### A search of crystals that contain titanium for a prescribed Debye temperature

The aim is to identify, among 11 crystals that contain titanium, a crystal with a Debye temperature within 9.00 K of 664.41 K. The Debye temperature is obtained with PET-OMat-S in UPET for a single candidate at a time.

Earlier calculations provide the mean nearest-neighbour distance for every candidate. These values are given in the following table.

```
candidate,mean nearest-neighbour distance (Å)
HfTiN2 (P2/m),2.1686
HfTi2C3 (Immm),2.1944
ZrHfTi2Si8 (Amm2),2.5426
ZrHfTi2Si4 (Pm),2.5385
Ti4Cr2CN (P-3m1),2.2577
Ti4Al3Si4Ge (C2),2.5938
TiCo4Ir2W (Amm2),2.5611
TiO2 (P4_2/mnm),1.9622
TiAlWC (P-3m1),2.2859
Ti2TaC2N (P-3m1),2.1683
TiAl (P4/mmm),2.8312
```

For crystals that contain titanium, previous results indicate that the Debye temperature is mostly lower where the mean nearest-neighbour distance is larger. The choice of the next candidate is based on this trend.

The first calculation concerns TiO2, and the result is 774.63 K.

As the result exceeds the target, the next candidate should have a larger mean nearest-neighbour distance. HfTi2C3, with 2.1944 Å, gives 661.43 K.

This value agrees with the target of 664.41 K within the tolerance, so this crystal is the one sought.